Calculations with LDA in SIESTA are carried out at several values of the biaxial strain in the (001) plane until the minimum direct gap of Mg2ScGa3O8 (Cm) lies within 0.009 eV of 2.371 eV. The calculations start from structures relaxed beforehand with PBE. Calculations are available at the following settings only: -1.5, -0.75, 0, +0.75 and +1.5 %.

The first calculation, at 0 %, yields 2.394 eV. With the value too high and only one run available, the direction is unknown, and a second run at -0.75 % returns 2.437 eV. Drawing a straight line through the two latest results gives roughly +0.40 %. The run is made at +0.75 %, the nearest available, and returns 2.349 eV. No available setting meets the target. Settings 0 % and +0.75 % are adjacent and bracket 2.371 eV, yet both miss it by more than the tolerance. The nearer result, 2.349 eV, comes from +0.75 %, and a straight line between the two results crosses the target at roughly +0.38 %.